This search targets a volume per atom of 12.509 Å³ (within 0.100 Å³) for MgCu2 (cubic Laves), varying the pressure. All runs use PBE in GPAW 26.7.0. Runs can be performed at 0, 5, 10, 15 and 20 GPa, but not at any intermediate setting.

We start at 0 GPa, which gives 14.650 Å³. Because pressure lowers the volume per atom, a value that is too high points toward 10 GPa. That run gives 13.406 Å³.

Drawing a straight line through the latest two points puts the target near 17.2 GPa. At 15 GPa, the closest setting, the result is 12.954 Å³. By a linear estimate the target lies near 19.9 GPa. The nearest setting we can use is 20 GPa, which gives 12.572 Å³. This matches the target of 12.509 Å³ within the tolerance, so the search ends.